The following question is considered: at which biaxial strain in the (100) plane is an in-plane stress of −1.4 GPa obtained for YTaO4 (P2/c), within 0.3 GPa? It is answered by calculations with PBEsol in Quantum ESPRESSO. The settings open to calculation are restricted to -1, -0.5, +0.5 and +1 %.

The starting point is +1 %, for which 2.6 GPa is found. The value obtained so far is too high. Since more stretching needs more tensile stress, the next run is made at +0.5 %, which gives 1.4 GPa. A linear estimate from the last two runs places the target at about −0.67 %. The run is therefore made at −0.5 %, the nearest available setting, and yields −1.4 GPa. This value lies within the tolerance of the target, so the search is concluded after three runs.